Tuning the band gap of Ge3N4 (P6_3/m) by biaxial strain in the (0001) plane

I need the biaxial strain in the (0001) plane at which Ge3N4 (P6_3/m) has a band gap of 2.26 eV, with a tolerance of 0.02 eV. To find it I ran PBE calculations in Quantum ESPRESSO 7.5 at several settings. The crystal structures were relaxed beforehand with PBEsol. The settings open to me are -4.5, -3, -1.5 and 0 %. Nothing in between can be run.

At -4.5 % the result is 2.41 eV. The first run was at the end of the setting range, and its value was too high. With only one direction left, I moved to -1.5 %, which gave 2.26 eV. With 2.26 eV at -1.5 %, the target of 2.26 eV is met.